## Finding the biaxial strain in the (001) plane that gives SiC (Amm2) a target maximum zone-centre phonon frequency without LO shift

We run UPET with PET-OMAD-S at several values of the biaxial strain in the (001) plane until the maximum zone-centre phonon frequency without LO shift of SiC (Amm2) lies within 1.00 cm⁻¹ of 834.71 cm⁻¹. We restrict the calculations to the settings 0, +1, +2 and +3 %, since the setup admits no others.

We begin with a run at 0 %. It gives 848.16 cm⁻¹.
The value from the first run is too high. That run used an extreme setting, so the search moves to the one side left open and tries +2 %. The result is 825.47 cm⁻¹.
The last two runs define a line that meets the target at roughly +1.2 %. We take the nearest setting, +1 %, and get 835.32 cm⁻¹.
That meets the tolerance, so no further run is needed.